Locating the target volume per atom in a screen of crystals of space group P-1

Which of 9 crystals of space group P-1 has a volume per atom of 12.4 Å³, within 0.3 Å³? We calculate the volume per atom for one candidate at a time, with PBEsol in the unnamed plane-wave code.

The candidates and their known mean atomic masses are listed below.

| candidate | mean atomic mass (u) |
|---|---|
| ZrGe2SnO8 | 40.27 |
| CsKTl2O2 | 102.13 |
| SrCaMg2O8 | 25.36 |
| TaNb2WO8 | 56.55 |
| Ta2NiO6 | 57.40 |
| RuAs4 | 80.15 |
| Al2SiO5 | 20.26 |
| TaNbO5 | 50.55 |
| TaNbW2Si8 | 72.18 |

The choice is guided by earlier results for crystals of space group P-1: there, a higher mean atomic mass mostly means a larger volume per atom.

Starting with TaNbO5, we obtain a volume per atom of 12.0 Å³.

Since the value is too low, we pick TaNb2WO8, whose mean atomic mass is higher at 56.55 u. The result is 11.5 Å³.

TaNb2WO8 breaks the rule of thumb, moving the result away from the target. So mean atomic mass is not all that counts, and the search goes on. Since the value is too low, we pick Ta2NiO6, whose mean atomic mass is higher at 57.40 u. The result is 12.2 Å³.

This crystal fits the target within tolerance, so the search stops here.